For La2O3 (P-3m1), the strain along [0001] under uniaxial stress required to bring the basal-plane lattice thermal conductivity at 300 K to 4.2 W/(m K), within 0.1 W/(m K), was established by a series of PBEsol calculations with Quantum ESPRESSO 7.5. The available settings are restricted to -3.6, -2.4, -1.2 and 0 %.

At −3.6 %, a value of 4.7 W/(m K) was obtained. The first run sat at the edge of the available settings and exceeded the target. The search therefore moved inward to −1.2 %, where the result was 4.2 W/(m K). The deviation from the target of 4.2 W/(m K) is smaller than the tolerance, and the search was stopped at this point.